Finding the biaxial strain in the (001) plane at which V3In3N8 (Pm) reaches the wanted density

We want to know at which biaxial strain in the (001) plane the density of V3In3N8 (Pm) comes to 4.760 g/cm³, give or take 0.008 g/cm³. The calculations were done with PBE in VASP 6.6.1. I should say that runs are possible at 0, +1.2, +2.4 and +3.6 % and at nothing in between.

The first run was at +2.4 %, with a result of 4.745 g/cm³. The value so far is too low. Since stretching a crystal usually lowers its density, the next setting belongs on the side that corrects this, so I tried 0 %, which gives 4.828 g/cm³. The target lies between the results at 0 % and +2.4 %, so the next run was at +1.2 %, in between. It gave 4.785 g/cm³. The two neighbouring settings +1.2 % and +2.4 % give results on either side of 4.760 g/cm³, and neither is within the tolerance. The better of them is +2.4 %, with 4.745 g/cm³. A straight line between the two results meets the target at about +2.0 %, which falls between the available settings.